At what strain along [001] under uniaxial stress does Eu2TeS (P4/mmm) reach a density of 6.218 g/cm³, to within 0.009 g/cm³? I run MACE-MPA-0 calculations in MACE to answer that. The available runs cover -2, -1, 0, +1 and +2 %, with nothing in between.

At -2 %, the first run comes out at 6.405 g/cm³. So far the value comes out too high. I choose 0 % next because stretching a crystal usually lowers its density, and it gives 6.309 g/cm³. Drawing a straight line through the last two results, I expect the target near +1.9 %. I run the nearest available setting, +2 %, and get 6.216 g/cm³. That is within the tolerance, and the search stops here.